A target bulk modulus sought within crystals that contain silicon

Which of 10 crystals that contain silicon has a bulk modulus of 228 GPa, to within 4 GPa? Candidates are calculated one after another with PBEsol in the unnamed plane-wave code. The volume per atom of each candidate is known from earlier calculations and is listed below.

| candidate | structure | volume per atom (Å³) |
|---|---|---|
| CoSi2 | fluorite | 12.49 |
| ZrSiS | P4/nmm | 16.57 |
| Cu3Si | P6_3/mmc | 11.55 |
| ZrSiO | P4/nmm | 13.00 |
| Ta2Si | I4/mcm | 15.82 |
| HfSiO4 | I4_1/amd | 10.77 |
| ZrSi2 | Cmcm | 16.31 |
| Hf2Si | I4/mcm | 18.17 |
| CaSi2 | I4_1/amd | 19.98 |
| NiSi | Pmmn | 11.30 |

Among crystals that contain silicon, earlier results indicate that a larger volume per atom mostly goes with a lower bulk modulus. The choice of candidates follows this trend.

Calculated first, Cu3Si gives a bulk modulus of 168 GPa. This lies below the target. With its smaller volume per atom of 10.77 Å³, HfSiO4 is calculated next and gives 227 GPa. With this result inside the tolerance, the crystal sought has been found after two runs.